For AlNi (R-3m), we search for the biaxial strain in the (0001) plane that brings the volume per atom to 12.117 Å³ within 0.020 Å³. Each run is an EAM calculation in LAMMPS 22 Jul 2025. Only the settings -0.8, 0, +0.8 and +1.6 % can be computed, and the search is restricted to these values.

We start at +0.8 % and obtain 12.371 Å³. The result so far is too high, and stretching a crystal usually gives it more volume. On that basis the search continues with -0.8 %, which returns 12.104 Å³. This meets the target of 12.117 Å³ within the tolerance, so no further runs are needed. For reference, interpolating between runs gives about -0.722 % as the setting for exactly 12.117 Å³.